**Finding a match for a specified volume per atom among crystals of space group P3m1**

We searched among 10 crystals of space group P3m1 for one with a volume per atom of 14.6 Å³, within 0.5 Å³, calculating the volume per atom with PBE+U in VASP 6.6.1 for one candidate at a time. The mean atomic mass of each candidate is already known and is listed in the following table.

| candidate | mean atomic mass (u) |
|---|---|
| Zn4CdNi3O8 | 42.4 |
| Zn7CdNi2O10 | 42.4 |
| YMn3AgO8 | 37.7 |
| LiYMn3O8 | 29.9 |
| LiErV3O8 | 35.0 |
| Na3Gd3WSi4 | 76.1 |
| Ba5V2Cr3O14 | 48.7 |
| YV3CuO8 | 33.3 |
| ZnHgSeS | 94.3 |
| NaYMn3O8 | 31.1 |

For crystals of space group P3m1, a higher mean atomic mass has mostly been found alongside a larger volume per atom in earlier results, which informed the order in which candidates were examined.

The initial calculation, for Zn7CdNi2O10, gives 12.7 Å³. This is below the target, so we turned to a crystal with a higher mean atomic mass, namely Na3Gd3WSi4 (76.1 u), which gives 23.2 Å³. Going by a linear estimate through the last two results, the target lies at a mean atomic mass near 48.5 u. Among the remaining crystals, Ba5V2Cr3O14 is closest with 48.7 u, and it gives 14.9 Å³. This crystal is therefore the one sought, and the search ended after three runs.